Finding a crystal with a chosen maximum zone-centre phonon frequency without LO shift among crystals of three elements

Which of 14 crystals of three elements has a maximum zone-centre phonon frequency without LO shift of 270.2 cm⁻¹, within 30.0 cm⁻¹? We calculate the maximum zone-centre phonon frequency without LO shift one candidate at a time with WC in SIESTA.

The table below gives the mean nearest-neighbour distance of each candidate, taken from earlier calculations.

| candidate | mean nearest-neighbour distance (Å) |
|---|---|
| MgGeH6 (R-3) | 1.728 |
| ScInN2 (R3m) | 2.109 |
| CaPbF4 (R-3m) | 2.379 |
| LaCo3Si2 (P6/mmm) | 2.442 |
| BaMoO3 (cubic perovskite) | 2.179 |
| VAlFe2 (Heusler) | 2.449 |
| Zn2AsI (R3m) | 2.488 |
| Na6SeC (Pmmm) | 2.615 |
| ScTaO4 (Cmmm) | 1.994 |
| Sr3Bi2O8 (R-3m) | 2.115 |
| Sn3Te2S (P-3m1) | 3.039 |
| MgHgSe2 (P3m1) | 2.624 |
| RbO3F (R3m) | 1.874 |
| MgCdS2 (R3m) | 2.485 |

Among crystals of three elements, a larger mean nearest-neighbour distance has mostly gone with a lower maximum zone-centre phonon frequency without LO shift in earlier results, which helped direct the search. We begin with BaMoO3, which gives 567.2 cm⁻¹. The value exceeds the target, so the next candidate has a larger mean nearest-neighbour distance. This is LaCo3Si2, with 2.442 Å, and it gives 423.8 cm⁻¹. Following a linear estimate of about 2.724 Å for the mean nearest-neighbour distance, we choose MgHgSe2, the closest remaining candidate at 2.624 Å, and obtain 274.9 cm⁻¹. This is the crystal that was sought, and the search ends here.